At which biaxial strain in the (110) plane does CdTe (zinc blende) attain a density of 5.844 g/cm³ (tolerance 0.005 g/cm³)? This is addressed with PET-OMAD-S calculations performed in UPET. Calculations are available only at the following settings: -1.5, -1, -0.5 and 0 %.

An initial run at −1 % gives 5.877 g/cm³. The current value is too high. Since stretching a crystal usually lowers its density, the next run uses −0.5 % and gives 5.846 g/cm³. This lies within the tolerance, and the search ends.